Setting the transverse strain of LaAl2Ge2 (P-3m1) through the strain along [0001] under uniaxial stress

For LaAl2Ge2 (P-3m1), the aim is to find the strain along [0001] under uniaxial stress at which the transverse strain becomes -0.706 %, within 0.070 %. This was done with r2SCAN, using the unnamed plane-wave code. I should say that runs are possible at -2, -1, +1 and +2 % and at nothing in between.

The first run was at -1 %, with a result of 0.363 %. Up to now the value is too high. It is known that a crystal that is stretched in one direction usually shrinks across it. Following that, the search moves on to +2 %, where the result is -0.745 %. That meets the target within the tolerance, so there was no need to go further. In all, the search used two runs. Interpolating between the runs, exactly -0.706 % would be reached at about +1.89 %.